At which pressure does the mean nearest-neighbour distance of AlIn3Sb2N2 (Cmm2) come to 2.224 Å, within 0.001 Å? We answer this with PBE runs in VASP. The only settings we can calculate are 0, 1, 2 and 3 GPa.

We start at 0 GPa and get 2.251 Å. The value so far is too high. Since pressure usually brings the atoms closer together, the next run moves to 1 GPa, which gives 2.241 Å. Drawing a straight line through the last two points puts the target near 2.7 GPa. At 3 GPa, the nearest option, we obtain 2.224 Å. That is within the tolerance. The search takes three runs in total.